## Determination of the biaxial strain in the (001) plane that yields a prescribed mean nearest-neighbour distance in Al2Ga2SnO8 (C2/m)

The aim is a mean nearest-neighbour distance of 1.9010 Å for Al2Ga2SnO8 (C2/m), with a tolerance of 0.0010 Å. The required biaxial strain in the (001) plane is located by a series of SevenNet-0 calculations in SevenNet 0.13.0. The settings considered here are restricted to -1, 0, +1 and +2 %.

The first run, at -1 %, yields 1.8811 Å. It is known that stretching a crystal usually moves its atoms apart. With the current value too low, the calculation was therefore repeated at +1 %, which yielded 1.8941 Å. A linear estimate from the last two runs places the target near +2.1 %. The closest setting available is +2 %, and it yields 1.9007 Å. The target is thus reached within the tolerance, and the search was completed after three runs.